**Finding the biaxial strain in the (001) plane that gives ZrHf2TiO8 (P-42m) a chosen density**

The aim is to find the biaxial strain in the (001) plane for which ZrHf2TiO8 (P-42m) has a density of 8.04 g/cm³, with a tolerance of 0.01 g/cm³. Each run is a calculation with PBEsol in VASP. Calculations are available only at the following settings: -1, -0.5, 0, +0.5 and +1 %.

The search begins with a run at −1 %. The result is 8.25 g/cm³. The value so far is too high. Since stretching a crystal usually lowers its density, the next run moves to −0.5 %, which gives 8.20 g/cm³.

A straight line through the two latest points meets the target at roughly +1.10 %, so the next run is at the nearest available setting, +1 %. It yields 8.04 g/cm³. The result lies within the tolerance, and no further runs are needed.